Tuning the band gap of Li2MnO2 (P-3m1) through the thickness of a film with (0001) faces

The aim of this part of the work was to locate the thickness of a film with (0001) faces for which the band gap of Li2MnO2 (P-3m1) equals 0.991 eV within a tolerance of 0.010 eV. The calculations were carried out with PW91 in SIESTA 5.4.2. The structures entering the calculations were taken from an earlier relaxation with PBEsol. Since runs are possible only at 5.2, 10.5, 15.7 and 20.9 Å, the answer is restricted to these values.

An initial calculation at 20.9 Å yields 1.034 eV.

With the first run at the edge of the range giving too high a value, the search could continue in one direction only, and the run at 10.5 Å then gave 0.992 eV.

This is close enough to the target of 0.991 eV to fall within the tolerance, which ended the search.